For 12 crystals of space group P2/m, the question is which one reaches a formation energy of −1.350 eV/atom within 0.050 eV/atom. One candidate after another is calculated with PET-OMAD-S, using UPET.

Values of the mean nearest-neighbour distance, taken from earlier calculations, are shown for every candidate in the table.

\begin{tabular}{lr}
\hline
candidate & mean nearest-neighbour distance (Å) \\
\hline
TaNbMo2 & 2.746 \\
YAl2InN4 & 2.135 \\
SrCaBrN & 2.652 \\
CuAu3Sn4 & 2.726 \\
Ge3TeSe2 & 2.814 \\
Sn3TeSe2 & 3.007 \\
TaW & 2.734 \\
Pb3TeSe2 & 3.084 \\
Sc2AlGaN4 & 2.124 \\
TiPd2PtGe2 & 2.610 \\
LaSc2AlN4 & 2.171 \\
Sn6Te5Se & 3.083 \\
\hline
\end{tabular}

Earlier results for crystals of space group P2/m show that those with a larger mean nearest-neighbour distance mostly have a higher formation energy, and this guides the choice.

The search starts with YAl2InN4, whose formation energy is found to be −0.970 eV/atom.

A smaller mean nearest-neighbour distance is needed after this high result, and Sc2AlGaN4, at 2.124 Å, is calculated next, giving −1.388 eV/atom.

Since its value falls within the tolerance, this crystal is the one sought.